This part of the data set asks at which share of P replaced by As the density of Ga3P2N (Cmc2_1) reaches 5.3 g/cm³, within 0.1 g/cm³. The answer comes from calculations with PBEsol in VASP 6.6.1. The settings covered by the runs are 0, 25, 50, 75 and 100 %. No other settings can be checked with this data.

A first run is made at 25 %. It gives 5.0 g/cm³. The value is below the target, and a single run does not show the direction to take. A second run at 75 % gives 5.5 g/cm³.

A straight line through the last two runs reaches the target at about 55 %. The nearest available setting is 50 %, which gives 5.3 g/cm³. The result is within the tolerance, so the search stops here.

The runs described above are summarised in the table below, in the order in which they were performed.

```
share replaced (%)	density (g/cm³)
25	5.0
75	5.5
50	5.3
```